**Searching crystals that contain potassium for a chosen formation energy**

Among 10 crystals that contain potassium, we search for one whose formation energy equals -2.0942 eV/atom to within 0.0300 eV/atom. Each candidate is calculated in turn with RPA@r2SCAN in VASP. All calculations start from crystal structures that were first relaxed with r2SCAN. The known mean atomic mass of each candidate is shown below.

```
candidate                 mean atomic mass (u)
KTaO2 (P6_3/mmc)                         63.01
KNaNb2O6 (R3m)                           34.39
KLiTa2O6 (Fm-3m)                         50.39
K2TaNbO6 (Fm-3m)                         44.80
KLiNb2O6 (R3m)                           32.78
RbKNb2O6 (I4mm)                          40.64
K2TaNbO6 (P4/mmm)                        44.80
KTaO3 (cubic perovskite)                 53.61
K2TaNbO6 (Cm)                            44.80
KN3 (R-3m)                               20.28
```

Earlier results for crystals that contain potassium show that those with a higher mean atomic mass mostly have a lower formation energy. This trend guides the choice among the candidates. A first calculation on K2TaNbO6 (Cm) yields -2.7856 eV/atom. As the value is too low, the next candidate should have a lower mean atomic mass. For KLiNb2O6, with 32.78 u, the calculation gives -2.6485 eV/atom. Being below the target, this result leads us to KN3, which has a lower mean atomic mass of 20.28 u. The calculation returns -0.0102 eV/atom. The search can be summarised briefly. Its guiding rule and the values found so far indicate a mean atomic mass between 20.28 u and 32.78 u for the wanted crystal. No candidate left to try has a value in that window, and so the search concludes without a result. Across the three runs, the value nearest the mark was -2.6485 eV/atom, obtained for KLiNb2O6.